At what biaxial strain in the (001) plane does the mean nearest-neighbour distance of CdCu2SnO4 (C2/m) reach 1.9244 Å, to within 0.0020 Å? In this example we answer that question with PBEsol calculations in VASP 6.6.1. We are limited to a fixed set of settings here, namely -2, -1, 0, +1 and +2 %, so no other values can be chosen.

Our first calculation is at -2 %. The result is 1.8974 Å. At the moment the value is too low. It helps to recall that stretching a crystal usually moves its atoms apart. Following this, we choose -1 %, and the result is 1.9040 Å. A straight line through the last two runs reaches the target at about +2.1 %. The nearest setting available is +2 %, which gives 1.9294 Å. A linear estimate from the last two runs points to about +1.4 %. The nearest setting we can use is +1 %, and it gives 1.9204 Å. No setting meets the tolerance. The target of 1.9244 Å falls between the results for +1 % and +2 %, which are next to each other in the list of settings. Of these, +1 % comes closest, giving 1.9204 Å. Drawing a straight line between the two results suggests the target would be reached at roughly +1.4 %.